Out of 11 films with (11-20) faces, the aim was to find one with an electron affinity of 3.62 eV, allowing 0.07 eV. Candidates were calculated one after another with LDA in GPAW. The structures used here had first been relaxed with a different method, PBE. The table below lists the band gap of each candidate, taken from earlier calculations.

<table>
<tr><th>candidate</th><th>crystal structure</th><th>film</th><th>band gap (eV)</th></tr>
<tr><td>AlGaAsN(11-20)</td><td>P3m1</td><td>7.1 Å</td><td>0.845</td></tr>
<tr><td>LiO(11-20)</td><td>P6_3/mmc</td><td>7.9 Å</td><td>1.752</td></tr>
<tr><td>CdHgSeS(11-20)</td><td>R3m</td><td>8.6 Å</td><td>0.901</td></tr>
<tr><td>CuAgBr2(11-20)</td><td>P3m1</td><td>4.2 Å</td><td>1.292</td></tr>
<tr><td>Si3Sn(11-20)</td><td>P3m1</td><td>12.2 Å, H-capped</td><td>0.747</td></tr>
<tr><td>CdHg2S3(11-20)</td><td>P3m1</td><td>8.5 Å</td><td>0.904</td></tr>
<tr><td>GaInAsN(11-20)</td><td>P3m1</td><td>7.6 Å</td><td>0.469</td></tr>
<tr><td>Ca2Zn2SeS3(11-20)</td><td>P3m1</td><td>8.3 Å</td><td>2.239</td></tr>
<tr><td>AlGa2P3(11-20)</td><td>P3m1</td><td>7.8 Å</td><td>1.247</td></tr>
<tr><td>SnPb2SeS2(11-20)</td><td>P3m1</td><td>4.3 Å</td><td>1.330</td></tr>
<tr><td>Ga2In2SbAsN2(11-20)</td><td>–</td><td>7 Å, Sb at the surface</td><td>0.205</td></tr>
</table>

The choice was guided by earlier results for films with (11-20) faces: among them, a larger band gap mostly came with a smaller electron affinity.

1. We began with CuAgBr2(11-20) and obtained 3.71 eV.
2. The last value exceeded the target, so SnPb2SeS2(11-20), with its larger band gap of 1.330 eV, was calculated next, giving 3.58 eV.

This crystal fell within the tolerance, so the search was complete after two runs.